## Adjusting strain along [010] under uniaxial stress to reach a chosen mean nearest-neighbour distance in Ga2BiSbTe6 (Pm)

The mean nearest-neighbour distance of Ga2BiSbTe6 (Pm) should come to 2.8736 Å (tolerance 0.0005 Å). The strain along [010] under uniaxial stress is varied, and each setting is calculated with PBE+D3(BJ) in GPAW 26.7.0. Calculations are limited to -2.25, -1.5, -0.75 and 0 %.

First run at 0 %: 2.8840 Å. So far the value is too high. Known from physics: stretching a crystal usually moves its atoms apart. Next run uses -0.75 % and gives 2.8809 Å.

A straight line through the last two runs reaches the target at about -2.52 %. The nearest available setting is -2.25 %, which gives 2.8738 Å. Close enough to 2.8736 Å. Stopped after three runs.